### Finding the strain along [010] under uniaxial stress at which HfSiGe2O8 (Cmmm) reaches a target density

The question is at which strain along [010] under uniaxial stress the density of HfSiGe2O8 (Cmmm) reaches 6.713 g/cm³, within 0.010 g/cm³. This can be answered with calculations using PBEsol in VASP. Of all the settings one might want, only 0, +1.2, +2.4 and +3.6 % can actually be computed.

Starting at 0 %, the calculation gives 6.811 g/cm³. The value so far is too high. Since stretching a crystal usually lowers its density, the next setting to try is +2.4 %, which gives 6.674 g/cm³.

From a straight line through the two most recent results, the target should be at about +1.7 %. The run at +1.2 %, as close as possible to that, gives 6.743 g/cm³. The search ends without a match. Settings +1.2 % and +2.4 % are neighbours, and their results bracket 6.713 g/cm³, yet both fall outside the tolerance. Of the two, +1.2 % comes closest at 6.743 g/cm³. Interpolating linearly between them puts the target at roughly +1.7 %.